## Search over uniaxial strain along z for a target shortest interatomic distance of SiC (P6_3mc)

To find the uniaxial strain along z giving SiC (P6_3mc) a shortest interatomic distance of 1.851 Å (tolerance 0.002 Å), a series of PBEsol calculations was run in the unnamed plane-wave code. Only the settings -3, -2.25, -1.5, -0.75 and 0 % can be run.

A first calculation at 0 % yields 1.883 Å. The last value is too high. Because stretching a crystal usually moves its atoms apart, the search moves to −0.75 %. The result there is 1.879 Å. Continuing in the same direction, a run at −2.25 % gives 1.860 Å. A linear estimate from the last two points puts the target near −2.96 %. The run at −3 %, the closest available setting, gives 1.852 Å. This is within the tolerance, and the search ends.